### On the strain along [001] under uniaxial stress needed for a given transverse strain in NaSn3 (Cu3Au type)

Which strain along [001] under uniaxial stress gives NaSn3 (Cu3Au type) a transverse strain of −0.6 %, within 0.1 %, is determined here by calculations with MACE-MPA-0 in MACE. Runs could be performed at -2.4, -1.2, +1.2 and +2.4 % and at no other settings.

At +2.4 %, the first run yields −0.9 %. The value so far was too low. Since a crystal that is stretched in one direction usually shrinks across it, the next run moved to −1.2 %, which gave 0.5 %. By a linear estimate from the last two runs, the target lies at about +1.6 %. At +1.2 %, the nearest setting available, the value is −0.4 %. No setting met the target. The neighbouring settings +1.2 % and +2.4 % bracket the target of −0.6 %, but neither result falls within the tolerance. The closer of the two is +1.2 %, with −0.4 %, and a straight line between the two results reaches the target at about +1.7 %.